We look for a crystal with a surface energy of 1.399 J/m², within 0.080 J/m², among 15 films that contain zinc, calculating one candidate after another with r2SCAN in the unnamed code.

The table that follows sets out the mean nearest-neighbour distance for each candidate, taken from earlier calculations.

```
candidate,crystal structure,film,mean nearest-neighbour distance (Å)
Zn2BeTeSe2(11-20),P3m1,9.9 Å,2.337
ZnSnF6(10-10),R-3,7.6 Å,1.928
Mg2Zn3CdO6(10-10),P31m,14.9 Å,1.955
Mn2ZnO6(10-11),P-31m,11.9 Å,1.800
MgZn4O5(100),C2/m,4.3 Å,1.871
BaZnF4(010),Cmc2_1,7.3 Å,2.096
Zn2CdHg3Se3S3(10-10),P31m,18.5 Å,2.431
Mg3ZnO4(11-20),R-3m,7.5 Å,2.029
ZnCd2Se2S(100),I-4m2,4.2 Å,2.424
Zn5Te4Se(11-20),R3m,6.4 Å,2.540
Mg2ZnO3(11-20),P-3m1,4.5 Å,2.029
ZnHgSe2(100),Pna2_1,10.7 Å,2.460
ZnCdTe2(010),Cm,11.1 Å,2.666
Zn4SeS3(11-20),P3m1,3.8 Å,2.262
ZnCd3O4(010),C2/m,6.6 Å,2.097
```

Earlier results for films that contain zinc show that those with a larger mean nearest-neighbour distance mostly have a lower surface energy, which helps to guide the choice.

Beginning with MgZn4O5(100), we obtain a surface energy of 2.176 J/m².

The last result is too high. Going to a larger mean nearest-neighbour distance means ZnCd3O4(010), with 2.097 Å, and its result is 1.397 J/m².

This is the crystal being sought, so the search ends here.